The goal is a density of 4.972 g/cm³, within 0.100 g/cm³, among 10 crystals that contain beryllium. We calculate candidates one by one with PBE in GPAW.

For each candidate we already know the mean atomic mass, as listed below.

```
candidate           mean atomic mass (u)
ZnBeTeSe (P3m1)                     70.2
BeSiN2 (P3m1)                       16.3
BeCd3Se2S2 (P3m1)                   71.0
Be4Se3S (P-43m)                     38.1
BeCd3Te2Se2 (P3m1)                  94.9
Be3InBi2P (P-6m2)                   84.4
BeAu4S6 (R-3m)                      89.9
BeGaPt2 (Heusler)                  117.2
Y3BePS4 (P-43m)                     48.3
La2Be3As2P2 (Amm2)                  57.4
```

The choice of candidates follows earlier results for crystals that contain beryllium, in which those with a higher mean atomic mass mostly show a higher density.

1. We begin with La2Be3As2P2 and obtain a density of 4.084 g/cm³.
2. Since the value is too low, we try ZnBeTeSe, which has a higher mean atomic mass (70.2 u). It gives 5.014 g/cm³.

That makes this crystal the one we want, and we stop here.